Selection of a crystal from crystals of space group P-4m2 for a set shear modulus

The aim was to find which of 9 crystals of space group P-4m2 had a shear modulus of 104.35 GPa, within 3.00 GPa. The shear modulus was calculated with PET-OMat-S in UPET for one candidate at a time. Values of the mean nearest-neighbour distance for each candidate were available from earlier calculations and are listed in the following table.

```
candidate	mean nearest-neighbour distance (Å)
Zr2HfWO8	2.11
ScAlN2	1.98
NiPd2PtSi2	2.43
La2CuRuSb4	2.95
Zn3HgSe4	2.52
MnFeNi4Pt2	2.59
MgSnN2	2.10
InBN2	1.79
InPtSn	2.80
```

Among crystals of space group P-4m2, a larger mean nearest-neighbour distance had been found mostly to go with a lower shear modulus in earlier results. The search made use of this trend.

For La2CuRuSb4, the first candidate, the calculated shear modulus was 19.67 GPa.

Being too low, the result led to the choice of ScAlN2, a crystal with a smaller mean nearest-neighbour distance of 1.98 Å, which yielded 62.49 GPa.

To raise the result, a candidate with a smaller mean nearest-neighbour distance was selected, namely InBN2 (1.79 Å). It gave 105.08 GPa.

This crystal matched the target of 104.35 GPa, and the search ended after three runs.